The task is to find the share of Ge replaced by P at which GeSn (Pm) has a distance to the site's neighbours of 2.5318 Å, to within 0.0030 Å. The distance to the site's neighbours is calculated with GFN1-xTB in tblite 0.8.0. The available settings are 0, 6.25, 12.5 and 25 %, and no other values can be run.

The first run, at 0 %, gives 2.5875 Å.

Next comes 6.25 %, which gives 2.5565 Å. It is chosen because the first run, made at the extreme setting, gave a value that was too high, so only settings on the opposite side are left to try.

The linear estimate from the last two runs is about 11.2 %. The closest setting we can use is 12.5 %, and there the result is 2.5514 Å.

We are moving the right way but have not arrived yet, so we continue to 25 %. The result is 2.5298 Å.

This meets the target of 2.5318 Å within the tolerance, and the search ends.

Interpolated between the runs, the value would equal 2.5318 Å at about 23.84 %.